Setting the volume per atom of Ta2N (P-31m) by adjusting the strain along [1-100] under uniaxial stress

To find the strain along [1-100] under uniaxial stress at which the volume per atom of Ta2N (P-31m) comes to 13.409 Å³ (within 0.010 Å³), I ran r2SCAN+SOC calculations in the unnamed plane-wave code. Settings other than -2.4, -1.2, 0, +1.2 and +2.4 % could not be run, so only those values are covered.

I began at +1.2 % and got 13.334 Å³. Here the physics helps: stretching a crystal usually gives it more volume. With the current value too low, the search moves to +2.4 %, giving 13.407 Å³. That matches 13.409 Å³ within tolerance, so the search is done.